### Progress on finding the strain along [001] under uniaxial stress that gives ThCr2B6 (Immm) the wanted density

Our aim was to locate the strain along [001] under uniaxial stress at which ThCr2B6 (Immm) has a density of 8.07 g/cm³, allowing a deviation of 0.01 g/cm³, and we did this through a series of PBEsol calculations in the unnamed code. Our runs are restricted to -3, -2, -1 and 0 %, which means any answer must come from among these points.

At 0 %, the first calculation returned 7.97 g/cm³. The value obtained so far was too low, and since stretching a crystal usually lowers its density, the search moved to -2 %, which gave 8.07 g/cm³. This lies within the tolerance, so the search ended here after two runs.